Worked example: searching single layers for a given electron affinity

Suppose an electron affinity of 4.88 eV is required, within 0.07 eV. Which of 11 single layers provides it? We calculate candidates one at a time, using VASP with LAK. Structural relaxation was not part of these runs: it had been done before with PBE.

Before starting, we collect the band gap of each candidate from earlier calculations in a table.

```
candidate,band gap (eV)
BiSbSeS2,1.1
Al3BN4,3.3
ZrTiPt2S8,1.1
YI3,3.6
GaSe,2.6
Sc4Te3Se3,1.1
BiI3,3.0
Zn2BrN,1.0
InSbSe3,0.4
AlSe,2.7
InSe,2.1
```

Among single layers, earlier results show that the electron affinity is mostly smaller where the band gap is larger. This rule guides the search.

1. For BiI3, the first candidate, the result is 3.83 eV.
2. To bring the value up, the next candidate has a smaller band gap: BiSbSeS2 (1.1 eV). It returns 4.84 eV.

So BiSbSeS2 is the answer, with 4.84 eV, found after two runs.